### Matching a target ionisation energy within a set of films with (010) faces

Target: an ionisation energy of 5.844 eV, within 0.090 eV, among 13 films with (010) faces. Candidates are calculated one at a time with r2SCAN in GPAW.

Earlier calculations give the following values of band gap for the candidates.

<table>
<tr><th>candidate</th><th>crystal structure</th><th>film</th><th>band gap (eV)</th></tr>
<tr><td>HfO2(010)</td><td>P2_1/c</td><td>7.7 Å</td><td>2.355</td></tr>
<tr><td>ZnCd2Te2Se(010)</td><td>Imm2</td><td>6.6 Å</td><td>1.512</td></tr>
<tr><td>Al6SbAs3P2(010)</td><td>Cm</td><td>18.2 Å</td><td>1.673</td></tr>
<tr><td>Cd5HgS6(010)</td><td>Cm</td><td>12.6 Å</td><td>1.626</td></tr>
<tr><td>In3SbAsP(010)</td><td>Imm2</td><td>4.4 Å</td><td>1.258</td></tr>
<tr><td>Cd5Se2S3(010)</td><td>Cm</td><td>8.4 Å</td><td>1.924</td></tr>
<tr><td>YScInN3(010)</td><td>Imm2</td><td>9.5 Å</td><td>1.659</td></tr>
<tr><td>PbSO3(010)</td><td>P2_1/m</td><td>10.8 Å</td><td>3.432</td></tr>
<tr><td>HgP4(010)</td><td>P2_1/c</td><td>7.8 Å</td><td>0.644</td></tr>
<tr><td>Al2InSb2As(010)</td><td>Cm</td><td>4.4 Å</td><td>1.744</td></tr>
<tr><td>Sr3As4(010)</td><td>Fdd2</td><td>13.3 Å</td><td>0.872</td></tr>
<tr><td>Ta2O5(010)</td><td>Pmmn</td><td>6.5 Å</td><td>2.389</td></tr>
<tr><td>Al4GaAs5(010)</td><td>Cm</td><td>4.0 Å</td><td>2.244</td></tr>
</table>

Guide for the choice: in earlier results on films with (010) faces, those with a larger band gap mostly had a higher ionisation energy.

Candidate 1, Al2InSb2As(010): ionisation energy 5.391 eV.

That is too low. Next comes a crystal with a larger band gap: Al4GaAs5(010), at 2.244 eV. It gives 5.863 eV.

This is the crystal that was sought. The search ends.